A crystal with a volume per atom of 18.720 Å³, within 0.600 Å³, is sought among 12 crystals that contain phosphorus. One candidate at a time is calculated with rev-vdW-DF2 in VASP. For all candidates, the mean atomic mass is known in advance, as listed below.

```
candidate,structure,mean atomic mass (u)
AlB2PN2,P3m1,17.93
Mo3AsP2,P-62c,70.79
AgPNCl,R3m,47.08
GeSnPI,Pmn2_1,87.30
WSiP2O8,Pm,33.49
Co2PCl,R3m,46.07
Pt2AsPSe6,Cm,96.99
Ga2PBr,R3m,62.58
CrPSe3,C2/m,63.98
P2O3,Fd-3m,21.99
MoPI,P6_3mc,84.61
PtSnP2Se6,C2,84.96
```

Among crystals that contain phosphorus, a higher mean atomic mass mostly goes with a larger volume per atom. This is known from earlier results. We use it to choose the next candidate.

1. For Mo3AsP2, the first candidate, the volume per atom is 15.045 Å³.
2. The value lies below the target. The next choice is PtSnP2Se6, with a higher mean atomic mass of 84.96 u. It gives 26.165 Å³.
3. From a straight line through the last two results, the target lies at a mean atomic mass of about 75.47 u. The next candidate is MoPI, with 84.61 u. Its result is 20.730 Å³.

The search ended without a match after three runs. Based on the results so far and the search rule, the sought crystal should have a mean atomic mass between 70.79 u and 84.61 u. None of the untried candidates falls in this range. The closest result was that of MoPI, with 20.730 Å³.